### Biaxial strain in the (001) plane as a handle on the density of SiGeN2O (Cc)

Which biaxial strain in the (001) plane gives SiGeN2O (Cc) a density of 3.54 g/cm³, within 0.01 g/cm³? Calculations with MACE-MPA-0 in MACE will tell us. Our options for the calculation are 0, +0.5, +1 and +1.5 %. Any answer has to be one of these.

Starting with +0.5 %, the result is 3.60 g/cm³. We are too high at this point. The physics helps here: stretching a crystal usually lowers its density. So we move to +1 %, and that gives 3.57 g/cm³.

Drawing a straight line through these two points, the target falls at roughly +1.50 %. We go to +1.5 %, the closest setting we can use, and get 3.54 g/cm³. And that does it. At +1.5 % the value is 3.54 g/cm³, close enough to 3.54 g/cm³, and it took three runs.